At which biaxial strain in the (100) plane does the mean nearest-neighbour distance of MgPb7S8 (P2/m) reach 2.8190 Å, within 0.0010 Å? We answer this with PBEsol calculations in GPAW 26.7.0. The available settings are -3, -2, -1 and 0 %. Runs at any other setting are not possible.

At 0 %, the first run gives 2.8310 Å. With the value too high, and knowing that stretching a crystal usually moves its atoms apart, we choose -2 %. This run gives 2.8185 Å. That is within the tolerance, so the search stops here. Between the runs, the exact value 2.8190 Å lies at about -1.92 %.